Finding the pressure that gives ZnAg2SnS4 (I-42m) the wanted volume per atom

Here we search for the pressure that gives ZnAg2SnS4 (I-42m) a volume per atom of 21.3 Å³, within 0.1 Å³. Each run is a calculation with HSE06 in VASP. The available settings are 0, 1.5, 3, 4.5 and 6 GPa, and runs can only be done at these values.

At 0 GPa, the first calculation gives 23.2 Å³. Our result is too high, so we need to move the setting. We know that pressure lowers the volume per atom. That points us to 1.5 GPa, which gives 22.6 Å³. With a straight line through the two latest results, we expect the target near 4.8 GPa. The nearest setting we have is 4.5 GPa, and there we get 21.7 Å³. If we draw a straight line through the last two results, it hits the target at about 5.8 GPa. We run the nearest available setting, 6 GPa, and get 21.3 Å³. This result is within the tolerance, and we are done after four runs.